Here we have 14 crystals that contain titanium. We want one whose minimum direct gap is 1.6 eV, give or take 0.1 eV. The runs use r2SCAN in the unnamed plane-wave code, one candidate at a time.

The formation energy of every candidate is known from earlier calculations. Here they are.

```
candidate              formation energy (eV/atom)
Ti2GeSnO8 (Immm)                          −2.5652
Sr2TiSnO6 (I4/m)                          −2.9637
HfTiSiSnO8 (I-4m2)                        −2.7915
SrCaTi2O6 (P4mm)                          −3.4225
Ca2TiSnO6 (Pmm2)                          −2.8643
TiSiO4 (P2)                               −3.0731
ZrHfTi2O8 (I-4m2)                         −3.4515
BaCaTi2O6 (Fm-3m)                         −3.3744
TiSiC2 (R3m)                              −0.2347
Hf3TiO8 (P-43m)                           −3.6496
TiNiSi (half-Heusler)                     −0.8248
Mg4TiSiO8 (F-43m)                         −3.0813
TiSn3O8 (Immm)                            −2.2079
Ti2InNi2P (R3m)                           −0.6184
```

We choose the next candidate with a rule from earlier results. For crystals that contain titanium, the minimum direct gap is mostly smaller when the formation energy is higher. The search begins with Ca2TiSnO6, which gives 3.7 eV. The result is too high. A crystal with a higher formation energy should help. We choose TiNiSi, at −0.8248 eV/atom, and get 1.6 eV. With this crystal the search is complete.